Which of 10 crystals of space group I-4 has a minimum direct gap of 3.9 eV, within 0.1 eV? Minimum direct gap is calculated one candidate at a time with PBE in GPAW 26.7.0. Structures were relaxed beforehand with PBEsol. Each candidate with its known mean atomic mass:

| candidate | mean atomic mass (u) |
|---|---|
| LiLaTe2O8 | 44 |
| GaCu2BiSe4 | 90 |
| CdSO4 | 35 |
| HfSi2SnO8 | 40 |
| Si5GeN8 | 23 |
| Li2AlInSe4 | 59 |
| SiPbS4 | 61 |
| CdGePbTe4 | 129 |
| SiSnS4 | 46 |
| SiGeS4 | 38 |

Earlier results for crystals of space group I-4 show that those with a higher mean atomic mass mostly have a smaller minimum direct gap. This guides the choice.

Beginning with GaCu2BiSe4, the result is 1.0 eV.

That is too low, so the next candidate has a lower mean atomic mass: Si5GeN8, with 23 u. It gives 3.9 eV.

This crystal lies within tolerance of the target, and the search is complete.